LDA calculations in GPAW are used to find at which strain along [1-100] under uniaxial stress the band gap of WMoSe2S2 (P-6m2) equals 0.54 eV, within 0.01 eV. r2SCAN+D3(BJ) was used beforehand to relax the crystal structures. Calculations can be carried out only at the following settings: -0.5, 0, +0.5 and +1 %.

At 0 %, the first run gives 0.50 eV. To find the direction, a second run is made at +1 %, because the first value is too low. The result is 0.43 eV. The last two runs, joined by a straight line, put the target near -0.57 %. -0.5 % is the closest available setting and gives 0.54 eV. This is within the tolerance of the target, and the search ends.

Listed in the following table are all runs, in the order they were made.

\begin{tabular}{lr}
\hline
strain (\%) & band gap (eV) \\
\hline
0 & 0.50 \\
1 & 0.43 \\
-0.5 & 0.54 \\
\hline
\end{tabular}